### Screening films with (110) faces by electron affinity

Among 10 films with (110) faces, we search for an electron affinity of 3.03 eV, with a tolerance of 0.20 eV. The electron affinity is calculated for one candidate after another, with revTPSS in VASP 6.6.1. The crystal structures were relaxed with r2SCAN before these calculations.

The following table gives the band gap of every candidate, taken from earlier calculations.

| candidate | crystal structure | film | band gap (eV) |
|---|---|---|---|
| LiCl(110) | rock salt | 14.3 Å | 5.527 |
| TiSnS4(110) | Imma | 10.0 Å | 0.974 |
| InSb(110) | zinc blende | 11.6 Å | 0.644 |
| Al7Sb2As5(110) | – | 14 Å, Sb at the surface | 0.351 |
| Li2SiO3(110) | Cmc2_1 | 4.7 Å | 4.147 |
| CdHgS2(110) | Pmn2_1 | 14.6 Å | 1.025 |
| MgTe2(110) | Pa-3 | 9.9 Å | 1.222 |
| AlAs(110) | – | 14 Å, As at the surface | 0.902 |
| TaRhO4(110) | I4_1md | 7.1 Å | 0.590 |
| AgInTe2(110) | I-42d | 9.1 Å | 1.224 |

Among films with (110) faces, a larger band gap mostly goes with a smaller electron affinity. This is known from earlier results. It guided my choice. The first candidate is AlAs(110). Its electron affinity comes out as 4.50 eV. The result is above the target. The next candidate should have a larger band gap. We choose AgInTe2(110), at 1.224 eV. It gives 4.00 eV. That value is too high. We move to a larger band gap and take Li2SiO3(110), whose band gap is 4.147 eV. The result is 1.44 eV. The search ends here without a match. From the results so far and the search rule, the wanted crystal should have a band gap between 1.224 eV and 4.147 eV. None of the untried candidates has a band gap in this range. The closest result was that of AgInTe2(110), with 4.00 eV.